The question is simple to state: what biaxial strain in its plane gives W2TeSe3 (single layer) a minimum direct gap of 1.329 eV, to within 0.020 eV? Calculations with RPBE in Quantum ESPRESSO 7.5 provide the answer. The geometries were fixed in advance by a relaxation with PBE, and these calculations used them as they were. The settings at which I am able to carry out runs are 0, +0.8, +1.6 and +3.2 %.

A run at +3.2 % comes first, and it yields 1.096 eV.

The first run sat at one end of the available settings and fell short. That leaves me settings on one side only. The next is +1.6 %, and it gives 1.249 eV.

The linear estimate from the last two runs puts the target at about +0.76 %. The nearest setting I can use is +0.8 %, and there I get 1.331 eV.

This is within the tolerance, so the search ends here.